## Search over the strain along [0001] under uniaxial stress for a target minimum direct gap of Si3Ge (P3m1)

At which strain along [0001] under uniaxial stress does the minimum direct gap of Si3Ge (P3m1) come to 0.685 eV, within 0.010 eV? This is determined with PBE in VASP. Calculations are available for -1.6, -0.8, 0, +0.8 and +1.6 % only.

A first run at 0 % gives 0.629 eV. With the value too low and only one run available, the direction is unknown. A second run is therefore made at -0.8 %, giving 0.567 eV.

The target is estimated at about +0.72 % by a straight line through the last two points. A run at +0.8 %, the nearest available setting, gives 0.685 eV. The target is thus met within the tolerance after three runs.

The complete sequence of runs is given in the table below.

\begin{tabular}{lr}
\hline
strain (\%) & minimum direct gap (eV) \\
\hline
0 & 0.629 \\
-0.8 & 0.567 \\
0.8 & 0.685 \\
\hline
\end{tabular}